Among 9 films with (10-10) faces that contain platinum, the workflow seeks one with a work function within 0.05 eV of 4.88 eV, calculating the work function with PBE in the unnamed code for one candidate at a time.

The table lists the mean nearest-neighbour distance for each candidate, taken from earlier calculations.

\begin{tabular}{lrrr}
\hline
candidate & crystal structure & film & mean nearest-neighbour distance (Å) \\
\hline
MnPtTe2(10-10) & P-3m1 & 14.8 Å & 2.771 \\
LaInPt(10-10) & P-62m & 20.2 Å & 2.936 \\
PtSb2(10-10) & P-3m1 & 10.4 Å & 2.654 \\
Li2Ga4PtRh(10-10) & R-3m & 3.8 Å & 2.544 \\
FePt(10-10) & R-3m & 3.9 Å & 2.527 \\
NiCu3Pt2(10-10) & P-3m1 & 7.0 Å & 2.522 \\
PtBi2(10-10) & P31m & 11.6 Å & 2.761 \\
PdPtSi(10-10) & P-62m & 5.6 Å & 2.406 \\
PtSn3Te8(10-10) & P-3m1 & 3.7 Å & 2.851 \\
\hline
\end{tabular}

Among films with (10-10) faces that contain platinum, earlier results show that a larger mean nearest-neighbour distance mostly goes with a smaller work function. This guides the choice of candidates.

The first candidate is MnPtTe2(10-10), with a work function of 4.65 eV.

Since the value is too low, the next candidate is PtBi2(10-10), whose mean nearest-neighbour distance is smaller (2.761 Å). Result: 3.97 eV.

For PtBi2(10-10), the result moved the wrong way despite its mean nearest-neighbour distance, so the rule of thumb is not exact. The search goes on. Since the value is too low, the next candidate is FePt(10-10), whose mean nearest-neighbour distance is smaller (2.527 Å). Result: 4.87 eV.

This crystal is the one sought, and the search ends.